## Mean nearest-neighbour distance of PHF2 (P2_12_12_1) as a function of pressure

Problem: find the pressure at which the mean nearest-neighbour distance of PHF2 (P2_12_12_1) reaches 1.5225 Å within 0.0005 Å. The mean nearest-neighbour distance is calculated with PET-OMat-S+D3(BJ) in UPET 0.3.1. Calculations are available only at the following settings: 0, 1.5, 3 and 6 GPa.

A first calculation at 6 GPa returns 1.5130 Å. Present result: too low. Relevant relation: pressure usually brings the atoms closer together. Next setting: 3 GPa. Result at 3 GPa: 1.5169 Å.

The linear estimate based on the last two runs is -1.3 GPa. At 0 GPa, the nearest setting available, the result is 1.5223 Å. The deviation from 1.5225 Å is within the tolerance. The search is complete after three runs.